## Choosing the biaxial strain in the (100) plane that gives Cs2PNO6 (Pm) its target band gap

Which biaxial strain in the (100) plane gives Cs2PNO6 (Pm) a band gap of 5.843 eV, within 0.005 eV? Runs with PBE0@PBE in GPAW settle this. Structural relaxation had been carried out beforehand with PBEsol. We may carry out runs at -2, -1, 0, +1 and +2 % and at no intermediate or additional settings.

Starting at 0 %, the calculation gives 5.864 eV.

This is too high, and one run does not show which way to go, so a second run is made at -2 %. It gives 5.915 eV.

Linearly, the target would lie at about +0.8 %. The closest setting available is +1 %. It gives 5.840 eV.

That is close enough to the target, so we stop here.